A screen of point defects in crystals that contain selenium for a desired change in volume per atom

Among 8 point defects in crystals that contain selenium, the search is for a crystal with a change in volume per atom of −1.248 %, within 0.030 %, and the candidates are taken one by one and calculated with MACE-MPA-0+D3(BJ) using MACE. For each of the candidates, the distance to the site's neighbours is known from previous calculations, as summarised in the table that follows.

| candidate | crystal structure | defect | mean distance to neighbours (Å) |
|---|---|---|---|
| In2CdSe4 | P-42m | S-doped, cell of 28 atoms | 2.525 |
| Mo2TeSe2S | P3m1 | As-doped, cell of 24 atoms | 2.566 |
| Ga3InSe4 | P3m1 | Zn-doped, cell of 32 atoms | 2.453 |
| Zn2HgSeS2 | P3m1 | 25% Al | 2.418 |
| Ga2Tl2Se3S | P3m1 | 8.33% P | 2.361 |
| Mo4Te3Se2S3 | P3m1 | Re-doped, cell of 36 atoms | 2.615 |
| GaInTeSe | R3m | Sb-doped, −2.4% biaxial strain in the (0001) plane, cell of 28 atoms | 2.771 |
| Zn2TeSe | Pm | Br-doped, cell of 24 atoms | 2.719 |

Previous results for point defects in crystals that contain selenium suggest a common trend: where the distance to the site's neighbours is larger, the change in volume per atom is mostly larger as well, and the search draws on this. The search begins with Re-doped Mo4Te3Se2S3, whose change in volume per atom comes out as −0.343 %. Because the value exceeds the target, Zn2HgSeS2 with 25% Al is tried next, since its distance to the site's neighbours of 2.418 Å is smaller. It returns −1.258 %. This is accordingly the crystal that the search set out to find.